### Searching crystals that contain magnesium for a target effective hole mass

We search 11 crystals that contain magnesium for an effective hole mass of 1.9 mₑ, with a tolerance of 0.1 mₑ. Candidates are calculated one by one using HSE06 in VASP. Earlier calculations give the band gap for every candidate. These values are collected in the following table.

```json
[
  {"candidate": "MgTiO3 (R3c)", "band gap (eV)": 5.2},
  {"candidate": "CsMg4As2P (P4/mmm)", "band gap (eV)": 2.0},
  {"candidate": "MgHgS2 (R-3m)", "band gap (eV)": 2.6},
  {"candidate": "Mg6Se5S (C2/m)", "band gap (eV)": 2.8},
  {"candidate": "La2MgTiO6 (R-3)", "band gap (eV)": 5.0},
  {"candidate": "MgBeHg2Te4 (P3m1)", "band gap (eV)": 1.0},
  {"candidate": "MgBeCd2Te4 (P3m1)", "band gap (eV)": 2.1},
  {"candidate": "MgGeAs2 (I-42d)", "band gap (eV)": 1.5},
  {"candidate": "MgZrTlIr (F-43m)", "band gap (eV)": 1.0},
  {"candidate": "MgGeSb2 (I-42d)", "band gap (eV)": 0.9},
  {"candidate": "MgSnSbP (I2_12_12_1)", "band gap (eV)": 1.1}
]
```

Within crystals that contain magnesium, earlier results show that the effective hole mass is mostly larger when the band gap is larger. Candidates are chosen with this in mind.

First we calculate Mg6Se5S: the effective hole mass is 0.4 mₑ.

This is too low, so the next candidate has a larger band gap: MgTiO3, with 5.2 eV. It gives 1.9 mₑ.

This crystal meets the target of 1.9 mₑ, and the search stops here.